The task is to pick, from 15 crystals of space group Cm, one with a formation energy of -1.0267 eV/atom, allowing 0.0800 eV/atom either way. The formation energy of each candidate is calculated with PBEsol in VASP 6.6.1, one at a time. Before starting, it helps to look at the volume per atom of the candidates, which earlier calculations have already provided.

| candidate | volume per atom (Å³) |
|---|---|
| LaSb3O8 | 13.3 |
| Si3Ge4Sn3 | 25.0 |
| Al2GaAs2P | 22.0 |
| GaCuTeSe | 20.6 |
| Al4PN3 | 12.6 |
| Sc2HfSiO7 | 12.9 |
| Al2InSb3 | 31.0 |
| YGaN2 | 14.2 |
| AgSnSb3 | 24.3 |
| CaMg2ZnCd2O6 | 14.1 |
| Pt3IrSi4 | 14.7 |
| AlIn5Sb6 | 33.7 |
| ScAlGa3InN6 | 12.3 |
| TiW2Si3 | 14.3 |
| Al5InAs3P3 | 22.4 |

To choose among the candidates, we relied on a trend seen in earlier results for crystals of space group Cm: a larger volume per atom mostly goes with a higher formation energy.

First we calculate Pt3IrSi4, which gives -0.7743 eV/atom.

Since we are above the target, we look for a smaller volume per atom. For Sc2HfSiO7 it is 12.9 Å³, and the result is -3.3835 eV/atom.

A straight line through the last two results puts the target at a volume per atom of about 14.5 Å³. Of the candidates left, TiW2Si3 comes nearest, with 14.3 Å³, and it gives -0.3891 eV/atom.

A linear estimate from the last two results points to a volume per atom of roughly 14.0 Å³. Among the crystals not yet calculated, CaMg2ZnCd2O6 is nearest at 14.1 Å³, and we obtain -1.9481 eV/atom.

We need to bring the value up, so the next crystal should have a larger volume per atom. We pick YGaN2 (14.2 Å³) and get -1.0081 eV/atom.

This crystal is therefore the one we set out to find, with -1.0267 eV/atom as the target, and no further candidates needed checking.